### Tuning the mean nearest-neighbour distance of Ni2Mo (Immm) through the biaxial strain in the (001) plane

I ask at which biaxial strain in the (001) plane the mean nearest-neighbour distance of Ni2Mo (Immm) reaches 2.526 Å, within 0.002 Å, and answer this with PBEsol calculations in VASP. Calculations were feasible at -1, 0, +1 and +2 % and at no other setting.

I start at 0 % and obtain 2.519 Å.

This is too low, and a single run does not show which direction to take, so I run a second calculation at +1 %. It gives 2.504 Å.

The previous step led away from the target. A run on the other side, at -1 %, yields 2.526 Å.

This matches the target of 2.526 Å within the tolerance, so I stopped the search after three runs.